At which biaxial strain in the (001) plane does the density of Zn5TeSe3S (Imm2) come to 5.216 g/cm³, within 0.009 g/cm³? The search answers this with PBEsol calculations in VASP. Calculations are available only at -1.5, 0, +1.5 and +3 %.

Run 1 is at 0 % and gives 5.273 g/cm³. A result that is too high calls for a change of setting. The change is chosen because stretching a crystal usually lowers its density. +3 % is taken next. It yields 5.160 g/cm³.

A linear estimate gives about +1.5 %. The run is made at +1.5 %, as close as the settings allow. The result is 5.212 g/cm³. This is within the tolerance. The search ends here.